### Searching crystals that contain strontium for a wanted formation energy

Among 12 crystals that contain strontium, we are looking for one whose formation energy is -2.72 eV/atom, to within 0.09 eV/atom. Each candidate is calculated in turn with r2SCAN in VASP 6.6.1.

Here are the values of volume per atom for the candidates, known from earlier calculations.

| candidate | volume per atom (Å³) |
|---|---|
| BaSr3Ca2Mo2O12 (P-4m2) | 14.3 |
| Sr2CaSe3 (P-3m1) | 29.3 |
| SrTiO3 (I4/mcm) | 12.0 |
| SrSi2 (CdI2 type) | 23.5 |
| SrCaNb2O6 (Fm-3m) | 13.0 |
| Sr2I2O (Cmmm) | 31.1 |
| Sr3HfMn2O9 (P4/mmm) | 12.1 |
| BaSrScBiO6 (R3) | 14.4 |
| SrPdTe (I4_1md) | 27.3 |
| SrSiAs2 (I-42d) | 25.5 |
| SrRuO3 (Imma) | 12.2 |
| SrTe (rock salt) | 37.8 |

Among crystals that contain strontium, a larger volume per atom usually goes with a higher formation energy, according to earlier results. This helps us decide which candidate to try next.

We begin with BaSr3Ca2Mo2O12, which gives -2.93 eV/atom.

That is too low, so next we take a crystal with a larger volume per atom: BaSrScBiO6, whose volume per atom is 14.4 Å³. It gives -2.70 eV/atom.

This is the crystal we were looking for.